### Searching among crystals that contain phosphorus for a chosen longitudinal speed of sound

Using UPET with PET-OMat-S, we calculate the longitudinal speed of sound of 10 crystals that contain phosphorus one at a time, until one reaches 6.084 km/s within 0.100 km/s. The table below lists the mean atomic mass of each candidate, which is already known.

| candidate | structure | mean atomic mass (u) |
|---|---|---|
| AgPN2 | I-42d | 42 |
| Al2Ga3InP6 | P-4m2 | 47 |
| MnNiB2P2 | Pm | 33 |
| Nb3AsP2 | Fdd2 | 69 |
| TaNb4P5 | C2/m | 71 |
| Al2Ga3Sb4P | Cm | 78 |
| AlIn4AuAs5P | Cm | 91 |
| Al4SbAsP2 | Pmm2 | 46 |
| NbP | rock salt | 62 |
| In3AsP2 | Pmm2 | 80 |

The choice is guided by what earlier results show for crystals that contain phosphorus. Within this group, a higher mean atomic mass mostly comes with a lower longitudinal speed of sound.

For MnNiB2P2, the first crystal we calculate, the longitudinal speed of sound is 7.239 km/s.

That lies above the target, so we look for a higher mean atomic mass. The choice is Al2Ga3InP6, whose mean atomic mass is 47 u, and the result is 6.121 km/s.

The result lies within the tolerance, which makes this the crystal sought. No further candidates need to be checked.